This search looks for the share of Fe replaced by Co at which Fe3NiB2 (Fmm2) reaches a formation energy of -0.257 eV/atom, within 0.001 eV/atom. I ran the calculations with PET-OMat-S in UPET 0.3.1. Calculations can be carried out at 0, 33.3, 66.7 and 100 % and at no other setting.

The first run, at 33.3 %, gave -0.261 eV/atom.

With the value too low and only one run done, I chose 66.7 % as a probe. It gave -0.256 eV/atom. The result lies within the tolerance of the target, so no further runs are needed.